The question: at which biaxial strain in the (001) plane does the minimum direct gap of Zr2SiGeO8 (I-4) reach 4.528 eV, within 0.020 eV? We answer it with PBEsol calculations in ABINIT 10.8.3. Runs are possible only at -3, -2, -1 and 0 %.

Starting at −3 % gives 4.580 eV.

The first run used the setting at one end of the range, and its value came out too high. Only settings on one side remain, so −2 % is next. It gives 4.520 eV.

This meets the target of 4.528 eV. The search took two runs.